We look among 11 crystals that contain aluminium for one whose effective electron mass equals 0.16 mₑ to within 0.01 mₑ. Each candidate in turn receives an r2SCAN+D4 calculation in VASP 6.6.1. A relaxation with PBE+D3(BJ) precedes these calculations and fixes the crystal structures.

The starting point is the band gap of each candidate, which earlier calculations supply as follows.

```
candidate           band gap (eV)
Al2PN (P-6m2)               0.744
Al8Te3Se3S2 (P3m1)          1.006
AlInSe3 (Cm)                0.730
Al4TeSe2S (R3m)             0.925
ZnAl2SiO6 (P-3m1)           1.124
AlGaIn2Se2S2 (Pm)           1.437
MgAl2S4 (R-3m)              2.498
Al4Se3S (P3m1)              1.542
AlGa3In4Se4S4 (Pm)          1.188
Al2SeS (P6_3mc)             1.517
AlBN2 (R3)                  2.605
```

The choice of candidates draws on earlier results for crystals that contain aluminium: within this group, a larger effective electron mass mostly accompanies a larger band gap.

We take AlGaIn2Se2S2 first and obtain an effective electron mass of 0.19 mₑ.

The value lies above the target. We therefore choose AlGa3In4Se4S4, with a smaller band gap of 1.188 eV, and obtain 0.18 mₑ.

We are above the target and move to ZnAl2SiO6, whose band gap of 1.124 eV is smaller. This gives 0.45 mₑ.

Contrary to the rule of thumb, ZnAl2SiO6 takes us further from the target. The band gap alone does not decide the outcome, and the search goes on. Since the result exceeds the target, the next candidate has a smaller band gap. We take Al2PN (0.744 eV) and find 0.16 mₑ.

This crystal matches the target 0.16 mₑ and ends the search after four runs.